Among 10 crystals of space group P2/m, which one has a density of 7.60 g/cm³, within 0.20 g/cm³? PBEsol calculations in VASP 6.6.1 are run for one candidate at a time.

The table lists the mean atomic mass of all candidates, known beforehand.

| candidate | mean atomic mass (u) |
|---|---|
| Zr7HfN8 | 58 |
| Ti3TaNb2C6 | 49 |
| TiRuW2O8 | 54 |
| MgBe5B4O12 | 14 |
| Co4NiCu2Pt | 77 |
| In2Au3Pd2Sb3 | 140 |
| Co2NiCu | 60 |
| Mn3WSb4 | 104 |
| Al3Ni2Ag | 51 |
| Sc3AlIn2N6 | 40 |

Earlier results for crystals of space group P2/m show that a higher mean atomic mass mostly goes with a higher density. This guides the choice. The first candidate is Zr7HfN8. Its density is 8.21 g/cm³. That is too high. So the next candidate has a lower mean atomic mass: Ti3TaNb2C6, with 49 u. It gives 7.69 g/cm³. Ti3TaNb2C6 meets the target with 7.69 g/cm³. The search took two runs.